# How the biaxial strain in the (0001) plane can bring Zn4TeSe2S (P3m1) to a wanted volume per atom

To find out at which biaxial strain in the (0001) plane the volume per atom of Zn4TeSe2S (P3m1) equals 22.654 Å³ to within 0.070 Å³, a series of r2SCAN calculations was run in VASP. Only the settings -2, -1, 0, +1 and +2 % were available for the runs.

The search begins at +1 %, where the result is 23.691 Å³. Physics gives a clear hint here: stretching a crystal usually gives it more volume. With the value too high, the next setting to try was -1 %, and it produced 23.023 Å³. The last two runs give a straight line that meets the target at roughly -2.1 %, and the run at the closest available setting, -2 %, gives 22.684 Å³. This is close enough to the target of 22.654 Å³, so the search ended after three runs.